For HfS3 (P2_1/m), the strain along [010] under uniaxial stress is varied until the minimum direct gap reaches 2.02 eV within 0.01 eV, with each run calculated by HSE06+D3 in VASP 6.6.1. The choice is limited to -0.5, 0, +0.5 and +1 %, because runs were possible only at these settings.

At 0 %, the first calculation gives 1.98 eV. The value is too low. Since a single run does not show the direction, a second run follows at +0.5 %, giving 2.02 eV. This is within the tolerance, so the search ended after two runs.